Which of 14 crystals that contain silicon has a maximum zone-centre phonon frequency without LO shift of 786.91 cm⁻¹, within 20.00 cm⁻¹? The candidates were calculated one at a time with PET-OMat-S in UPET 0.3.1 to answer this.

Known from earlier work, the mean nearest-neighbour distance of each candidate appears in the table below.

| candidate | mean nearest-neighbour distance (Å) |
|---|---|
| Ti6CrSiC4 (P-6m2) | 2.2145 |
| ZrWSi4 (F222) | 2.5734 |
| ZrSi3Ge4 (P3m1) | 2.4488 |
| NbVSi2 (Cmmm) | 2.4998 |
| LaSi6 (Cmcm) | 2.4972 |
| V2NiPdSi2 (R3m) | 2.3927 |
| Si8Ge5C3 (Cm) | 2.1369 |
| HfSiGe (C2/c) | 2.6826 |
| V2SiGe (Pmc2_1) | 2.4610 |
| Hf2SiGeTe8 (Pmmm) | 2.8143 |
| VGaSiC (P3m1) | 2.0224 |
| TaNbSi2 (Pmmm) | 2.6021 |
| CeFeNiSi (Cmcm) | 2.4729 |
| Ni7IrSi4 (P-3m1) | 2.3438 |

Among crystals that contain silicon, a larger mean nearest-neighbour distance has mostly gone along with a lower maximum zone-centre phonon frequency without LO shift in earlier results, which served as a guide in this search.

For V2SiGe, the first candidate, the calculated maximum zone-centre phonon frequency without LO shift is 382.46 cm⁻¹. Being too low, the result leads to Si8Ge5C3, a candidate with a smaller mean nearest-neighbour distance of 2.1369 Å. Its calculation gives 734.18 cm⁻¹. The two most recent results, joined by a straight line, point to a mean nearest-neighbour distance near 2.0883 Å, and VGaSiC, with 2.0224 Å the closest of those left, gives 789.91 cm⁻¹. This is the crystal the search was looking for, so no further candidates were examined.